Looking among crystals that contain gallium for one with a given effective electron mass

The search covers 11 crystals that contain gallium, looking for an effective electron mass of 0.305 mₑ within 0.010 mₑ, and each candidate is calculated individually with PBE+D3(BJ) in VASP 6.6.1. Here are the values of minimum direct gap for the candidates, all from earlier calculations:

```
candidate    structure  minimum direct gap (eV)
Ga6In2Se5S3       P3m1                      0.8
Ga6SeS5             Cm                      1.3
GaIn3S6             R3                      0.6
GaIn2Se3          C2/m                      1.0
GaInSe3            R3m                      0.4
Ga5In3TeSe7         Cm                      0.5
AlGaSbAs           R3m                      0.4
AlGaB2N4          Pmm2                      2.8
AlGaTe2           P3m1                      1.0
GaAgBr4           C2/m                      1.2
AlGaO3             R3m                      1.9
```

Among crystals that contain gallium, earlier results indicate that a larger minimum direct gap usually goes with a larger effective electron mass. That trend is used to guide the search.

Starting with Ga6In2Se5S3, the calculation gives 0.132 mₑ.

That is too low, so the next candidate should have a minimum direct gap that is larger: AlGaO3, with 1.9 eV. It gives 0.302 mₑ.

This is the one we were after, which ends the search after two runs.